One at a time, 13 crystals of space group R32 are examined with PBEsol in GPAW to find a crystal whose formation energy comes to -0.683 eV/atom, within 0.100 eV/atom.

Previous calculations have established the volume per atom of all the candidates, which are summarised in the table below.

```json
[
  {"candidate": "Ta3Nb3Ge2", "volume per atom (Å³)": 16.68},
  {"candidate": "BaZrAl2O6", "volume per atom (Å³)": 10.84},
  {"candidate": "VMnO3", "volume per atom (Å³)": 10.12},
  {"candidate": "HfZnO3", "volume per atom (Å³)": 11.58},
  {"candidate": "Cu2Pt", "volume per atom (Å³)": 12.92},
  {"candidate": "Pb5P", "volume per atom (Å³)": 27.24},
  {"candidate": "Pb5Bi", "volume per atom (Å³)": 29.81},
  {"candidate": "Pb5As", "volume per atom (Å³)": 27.82},
  {"candidate": "Zn5Be", "volume per atom (Å³)": 12.99},
  {"candidate": "AlGaSe3", "volume per atom (Å³)": 20.89},
  {"candidate": "LaAl2InO6", "volume per atom (Å³)": 10.51},
  {"candidate": "Ta5Mo3", "volume per atom (Å³)": 17.10},
  {"candidate": "Pb5Sb", "volume per atom (Å³)": 29.15}
]
```

Previous results for crystals of space group R32 reveal that the volume per atom and the formation energy tend to rise together, those with a larger volume per atom mostly having a higher formation energy. This helps to narrow the search.

The search starts with BaZrAl2O6, which gives -2.947 eV/atom. Too low, then. Moving to a larger volume per atom leads to Pb5As (27.82 Å³), for which the calculation returns 0.073 eV/atom. The result exceeds the target, and the search turns to a smaller volume per atom. The choice is AlGaSe3, at 20.89 Å³, which yields -0.619 eV/atom. With this value close to -0.683 eV/atom, the search has found its crystal after three runs.